## Searching among crystals of space group Immm for a crystal with a chosen maximum zone-centre phonon frequency without LO shift

Among 10 crystals of space group Immm, the aim is to find a crystal with a maximum zone-centre phonon frequency without LO shift of 284 cm⁻¹, within 1 cm⁻¹. Each candidate is calculated in turn, using EAM in LAMMPS 22 Jul 2025. The table below lists the mean nearest-neighbour distance of each candidate, as known from earlier calculations.

| candidate | mean nearest-neighbour distance (Å) |
|---|---|
| Co2Ni2Cu | 2.489 |
| Co2Cu3 | 2.504 |
| Ni5Pd2 | 2.517 |
| Co2NiCu2 | 2.503 |
| Fe2NiCu2 | 2.513 |
| CoMo3 | 2.627 |
| Co4Pd | 2.506 |
| Ni4Pd | 2.486 |
| Ag4Pt | 2.804 |
| Fe2Ni3 | 2.496 |

For crystals of space group Immm, a larger mean nearest-neighbour distance has mostly been found together with a lower maximum zone-centre phonon frequency without LO shift in earlier results. The search uses this to decide which candidate to calculate next.

For Co2Ni2Cu, the first crystal calculated, the maximum zone-centre phonon frequency without LO shift is 300 cm⁻¹.

With the last result too high, Ni5Pd2 is chosen next for its larger mean nearest-neighbour distance of 2.517 Å. Its calculation gives 279 cm⁻¹.

A straight line through the last two results puts the target at a mean nearest-neighbour distance of about 2.510 Å. Of the remaining candidates, Fe2NiCu2 comes closest with 2.513 Å, and it gives 273 cm⁻¹.

For Fe2NiCu2 the value moved away from the target, which the rule of thumb did not predict. The mean nearest-neighbour distance therefore does not decide the outcome alone, and the search continues. With the last result too low, Fe2Ni3 is chosen next for its smaller mean nearest-neighbour distance of 2.496 Å. Its calculation gives 289 cm⁻¹.

This is too high, so the next candidate should have a larger mean nearest-neighbour distance. The choice is Co4Pd, whose mean nearest-neighbour distance is 2.506 Å, and it gives 284 cm⁻¹.

Since the result lies within the tolerance around the target of 284 cm⁻¹, this crystal is the one sought, and the search is complete.